### Density of AlBN2 (P3m1) as a function of share of Al replaced by In

Target: density of AlBN2 (P3m1) at 5.678 g/cm³ ± 0.200 g/cm³. Variable: share of Al replaced by In. Method PBEsol, program VASP. Runs are available only at 0, 33.3, 66.7 and 100 %.

Start at 33.3 %. Result: 4.442 g/cm³.

Low by more than the tolerance. Second point at 0 %: 3.327 g/cm³.

From a linear fit to the last two runs, target near 70 %. Closest setting 66.7 % gives 5.367 g/cm³.

The last step helped but did not reach the target, so 100 % is next. It gives 6.143 g/cm³.

No setting meets the tolerance. 66.7 % and 100 % are neighbouring settings and the target of 5.678 g/cm³ lies between their results, but neither is close enough. Closest: 66.7 %, at 5.367 g/cm³. Linear interpolation between the two reaches the target at about 80 %.